The question is which biaxial strain in the (11-20) plane brings the mean nearest-neighbour distance of Al2CS (P3m1) to 2.0266 Å, within 0.0010 Å. Calculations with PBEsol+D3 in SIESTA answer it. Runs are available only at -2.4, -1.6, -0.8 and 0 %.

At -0.8 % the result is 2.0306 Å. The value is too high. Since stretching a crystal usually moves its atoms apart, the next setting is -1.6 %, which gives 2.0236 Å. The search ends without a match. Settings -1.6 % and -0.8 % are adjacent and bracket the target of 2.0266 Å. Neither result is within tolerance. Closest: -1.6 %, with 2.0236 Å. A straight line between them gives about -1.26 %.